A search among crystals of space group R3m that contain selenium for a chosen lattice parameter a

The task is to identify, from 11 crystals of space group R3m that contain selenium, a crystal whose lattice parameter a equals 3.921 Å within 0.020 Å. I proceed candidate by candidate, calculating the lattice parameter a with SevenNet-0+D3(BJ) in SevenNet. For each candidate the mean atomic mass is already known. It is listed in the following table.

| candidate | mean atomic mass (u) |
|---|---|
| Al2SeS | 41.2 |
| GaSe | 74.3 |
| AlCdAsSe | 73.3 |
| In2SeS | 85.2 |
| InSb3Te4Se2 | 114.8 |
| Cd2SeS | 84.0 |
| ScSb3Te3Se3 | 103.0 |
| BiSbTe2Se | 133.0 |
| Ga2SeS | 62.6 |
| BiSbTeSe2 | 123.3 |
| Sb3AsTe3Se3 | 106.0 |

To choose among the candidates, I rely on a trend seen in earlier results for crystals of space group R3m that contain selenium: where the mean atomic mass is higher, the lattice parameter a is mostly larger as well. A first calculation, for Cd2SeS, gives 4.237 Å. Too high. The next choice is therefore Ga2SeS, with a lower mean atomic mass of 62.6 u. Its result is 3.677 Å. A straight line through the last two results puts the target at a mean atomic mass of about 71.9 u. Of the remaining candidates, AlCdAsSe comes nearest, at 73.3 u, and it gives 4.071 Å. In all, I made three runs in this search. On the evidence of those runs and of the rule by which candidates were chosen, the crystal I was seeking should have a mean atomic mass between 62.6 u and 73.3 u, but no candidate left untried lies in that interval. The closest value among my results was 4.071 Å, obtained for AlCdAsSe.